Which of 9 crystals of three elements has a refractive index of 1.928, within 0.030? We calculate the refractive index of one candidate at a time with AK13 in VASP 6.6.1. Before these calculations, r2SCAN relaxes the crystal structures. Earlier calculations already give the band gap of each candidate, listed below.

```
candidate     structure  band gap (eV)
NbRuP      half-Heusler            0.4
ScAsO4             Cmmm            1.9
Ba2Ag2O3           C2/m            2.8
CaAl2C2           P-3m1            1.5
Al2TeSe4           I4/m            2.1
CdCN2              R-3m            3.0
Ca2CdO3           P-3m1            3.6
ScSbO4             Cmmm            2.6
HfCdO3              R-3            4.3
```

The search draws on a trend in earlier results for crystals of three elements. Those with a larger band gap mostly show a lower refractive index.

1. CaAl2C2 goes first, with a refractive index of 2.769.
2. Since the value lies above the target, we choose ScSbO4 for its larger band gap, 2.6 eV. Its result is 2.006.
3. A linear estimate places the target at a band gap of about 2.7 eV. The candidate nearest to that is Ba2Ag2O3, at 2.8 eV, and it gives 1.958.

With that, the search finds its crystal and ends.